## Selecting among crystals of space group P4/mmm that contain molybdenum by basal-plane phonon-limited resistivity at 300 K

To find which of 13 crystals of space group P4/mmm that contain molybdenum has a basal-plane phonon-limited resistivity at 300 K of 25.28 μΩ cm within 1.00 μΩ cm, candidates are calculated singly with r2SCAN in the unnamed code. Earlier calculations provide the Drude plasma energy of all candidates. They are listed here.

```
candidate  Drude plasma energy (eV)
WMo3                           7.58
WMo2                           7.63
TiAlMo2                        4.54
Ti2CuMo                        4.80
Ti3Rh2Mo                       3.75
NbMo5                          7.62
TaMo2                          7.05
TaMo3                          7.46
NbMo3                          7.64
Rh2WMo                         7.23
Ti3Ru2Mo                       5.56
TaW2Mo                         6.81
HfMoSi4                        4.97
```

The choice among crystals of space group P4/mmm that contain molybdenum is guided by earlier results. Within crystals of space group P4/mmm that contain molybdenum, a higher Drude plasma energy mostly comes with a lower basal-plane phonon-limited resistivity at 300 K.

For NbMo5, the first candidate, the basal-plane phonon-limited resistivity at 300 K comes out as 5.26 μΩ cm. This is too low, so a crystal with a lower Drude plasma energy is next: Ti3Ru2Mo, at 5.56 eV. It gives 12.63 μΩ cm. With the value too low, the next candidate is Ti3Rh2Mo, with a lower Drude plasma energy (3.75 eV). It yields 24.75 μΩ cm. This crystal meets the target of 25.28 μΩ cm, so the search stops here.